We ask at which biaxial strain in the (001) plane the mean nearest-neighbour distance of AlGa2N3 (Cm) reaches 1.9038 Å, within 0.0010 Å. We answer this with PBEsol calculations in VASP. Calculations are available only at -1.5, -0.75, 0, +0.75 and +1.5 %.

The initial setting is 0 %. It yields 1.9158 Å. The result to date is too high. The next step follows from the fact that stretching a crystal usually moves its atoms apart. Setting -1.5 % gives 1.9033 Å. With this result inside the tolerance, the search stops.